A target lattice parameter a of 3.74 Å, with a tolerance of 0.01 Å, is set for Ga3InSe3S (P3m1). The required pressure is located by calculations with rev-vdW-DF2 in VASP. Runs are possible only at the following settings: 0, 1.5, 3, 4.5 and 6 GPa.

At 6 GPa, a value of 3.68 Å is obtained in the first run. Because pressure usually shortens the lattice parameters, and the value so far is too low, the search was moved to 3 GPa. A value of 3.74 Å was found. The tolerance is met, and the search is concluded after two runs.